**Mean nearest-neighbour distance of MgO (rock salt) as a function of biaxial strain in the (110) plane**

Exercise: at which biaxial strain in the (110) plane does the mean nearest-neighbour distance of MgO (rock salt) reach 2.122 Å, within 0.002 Å? We answer this with PBEsol calculations in Quantum ESPRESSO. Consider only -1, 0, +1 and +2 %, since runs at any other setting are not possible here.

We begin at +1 % and obtain 2.115 Å.

With the value too low, the next setting is chosen on the side indicated by the fact that stretching a crystal usually moves its atoms apart. This is +2 %, and the result is 2.122 Å. The result is within the tolerance of the target value, so no further run is needed. The search took two runs.